**Density across crystals of space group Fm-3m**

I used MACE-MPA-0 in MACE to find which of 13 crystals of space group Fm-3m reaches a density of 18.9 g/cm³. The tolerance was 0.3 g/cm³, and each run covered one candidate.

This table lists the known mean atomic mass of every candidate.

\begin{tabular}{lr}
\hline
candidate & mean atomic mass (u) \\
\hline
Cs2InAgBr6 & 97 \\
Ba2AlOsSe6 & 97 \\
Au3W & 194 \\
NaPF6 & 21 \\
MnFeNi6 & 58 \\
Ba2AlSbO6 & 52 \\
Cr3Mo & 63 \\
K3SbCl6 & 45 \\
Rb2KCrF6 & 38 \\
Sr2TiGeO6 & 39 \\
Na3P & 25 \\
Sr2OsGeO6 & 53 \\
MgMoPb2O6 & 63 \\
\hline
\end{tabular}

The choice was guided by earlier results for crystals of space group Fm-3m. In those, a higher mean atomic mass mostly came with a higher density. K3SbCl6 came first. Its density is 2.1 g/cm³. The result is below the target. I moved to a crystal with a higher mean atomic mass, Au3W with 194 u. It comes out at 18.7 g/cm³. That settles it, after two runs in total.